Finding the biaxial strain in the (001) plane at which Mo4Se7S (Pm) reaches a given effective hole mass

We want to find the biaxial strain in the (001) plane that brings the effective hole mass of Mo4Se7S (Pm) to 0.823 mₑ, with a tolerance of 0.020 mₑ, using PBE+D3(BJ) calculations in VASP 6.6.1. We are restricted to the settings -1.5, 0, +1.5 and +3 %, and no other runs can be performed.

Starting at 0 %, we find 0.907 mₑ. We are above the target and do not yet know the direction to move in, so we calculate at +1.5 % as well and get 0.813 mₑ.

This is within the tolerance of the target, so the search ends here. An interpolation between the runs places the exact value of 0.823 mₑ at about +1.34 %.